# Tuning the volume per atom of ScAuGe (P6_3mc) through the pressure

We searched for the pressure that gave ScAuGe (P6_3mc) a volume per atom of 18.585 Å³, within 0.080 Å³. The calculations used PBE in CP2K 2026.2. We could run the calculations at 0, 2.5, 5 and 10 GPa and at no other settings.

The search began at 0 GPa, which gave 18.982 Å³.

Pressure lowers the volume per atom. The value so far was too high, so this fixed the side to search. We ran 5 GPa and obtained 18.142 Å³.

From the last two runs, a straight line gave about 2.4 GPa. We took 2.5 GPa, the closest available. It gave 18.536 Å³.

This was within the tolerance. The search stopped.